The strain normal to the plane of MoSnS4 (P-6m2) depends on the biaxial strain in the (0001) plane, and r2SCAN+rVV10 runs in VASP are used to find where it reaches -1.1 %, within 0.1 %. The workflow accepts -2.4, -1.2, +1.2 and +2.4 % as settings and no others.

At -2.4 %, the first run yields 1.0 %. The current value is too high. Since a crystal that is stretched in a plane usually gets thinner across it, the next run uses +1.2 %, which gives -0.5 %. The linear estimate from the last two runs is about +2.6 %. The run at +2.4 %, the closest available setting, gives -1.1 %. With this result inside the tolerance, the workflow finishes after three runs.